Calculations with PBEsol in GPAW 26.7.0 were used to find the biaxial strain in the (001) plane that brings the mean nearest-neighbour distance of BaPd2 (cubic Laves) to 2.951 Å within 0.001 Å. Within this data set, the setting takes the values 0, +0.8, +1.6 and +2.4 % only.

The first run, at 0 %, gives 2.968 Å.

A value that is too high at the very end of the range leaves only the settings on one side to be tried, and the search accordingly moved to +1.6 %, where the result was 2.951 Å.

This value lies within the tolerance of the target, and the search stops here.